Aim: find which of 11 crystals that contain nitrogen has a band gap of 4.475 eV, within 0.100 eV. The band gap is calculated with r2SCAN0 in VASP, one candidate at a time. The crystal structures were relaxed beforehand with PBEsol, a different method. The table gives the known mean atomic mass of each candidate.

| candidate | structure | mean atomic mass (u) |
|---|---|---|
| TiSiN2O | Cc | 23.99 |
| Sc6Al4GaInN12 | P-1 | 30.43 |
| ScAl3N4 | Pm-3m | 22.74 |
| Sc3GaN4 | Cmmm | 32.58 |
| GaN | wurtzite | 41.87 |
| Y2ScGaN4 | P2/m | 43.56 |
| Si3N4 | Fd-3m | 20.04 |
| PtAsN | P2_13 | 94.67 |
| LiNO2 | Imm2 | 13.24 |
| Ge3N4 | Fd-3m | 39.13 |
| Na2LiN3O6 | Imm2 | 15.91 |

Guide for the search: in earlier results for crystals that contain nitrogen, the band gap is mostly smaller where the mean atomic mass is higher.

Y2ScGaN4 is calculated first. The band gap is 2.577 eV.

Too low. So the next candidate has a lower mean atomic mass. This is LiNO2, at 13.24 u. Result: 5.026 eV.

A straight line through the last two results puts the target at a mean atomic mass of about 20.06 u. Of the candidates left, Si3N4 comes nearest with 20.04 u, and it gives 5.867 eV.

This step went away from the target, although the rule of thumb said otherwise. So the mean atomic mass does not explain everything. Si3N4 is set aside, and the search continues. We need a lower value, so we choose GaN, with a higher mean atomic mass of 41.87 u. Its result is 4.222 eV.

A straight line through the last two results puts the target at a mean atomic mass of about 38.51 u. Closest among those left is Ge3N4 (39.13 u), which gives 4.442 eV.

It meets the target of 4.475 eV within the tolerance. The search stops after five runs.